**Picking out one of the crystals that contain magnesium by its effective hole mass**

So here's the problem: of 8 crystals that contain magnesium, which one has an effective hole mass of 0.484 mₑ, to within 0.090 mₑ? We'll compute the effective hole mass one candidate at a time, with r2SCAN in GPAW.

So before starting, here is the band gap of each candidate, as found in earlier calculations.

| candidate | structure | band gap (eV) |
|---|---|---|
| SrMgC2O6 | Pmc2_1 | 5.089 |
| MgZn6CdO8 | Pm | 1.157 |
| MgCdHg2Te4 | Pmm2 | 0.724 |
| MgCd2HgTe2S2 | Cm | 0.516 |
| MgZn2O3 | Imm2 | 1.994 |
| MgZnHgTe3 | Imm2 | 1.181 |
| SrMgSe2 | P4/mmm | 1.600 |
| Mg4SiGeO8 | P3m1 | 4.825 |

So for crystals that contain magnesium, the earlier results suggest a rule: when the band gap is larger, the effective hole mass is mostly larger too. We use that to pick candidates. We start with MgZnHgTe3, and its effective hole mass comes out at 0.254 mₑ. The result is below the target, so we pick a crystal with a larger band gap, namely SrMgSe2 at 1.600 eV, and get 0.384 mₑ. Using a straight line through the two latest results, we'd want a band gap of about 1.922 eV. Among those left, MgZn2O3 is nearest at 1.994 eV, and its result is 0.787 mₑ. Think of it as an interval on the number line, from 1.600 eV to 1.994 eV. That's where the band gap ought to be, given the results and the rule behind the search. Every untried candidate lies outside it. The nearest point we actually reached is SrMgSe2, at 0.384 mₑ, so the search ends there.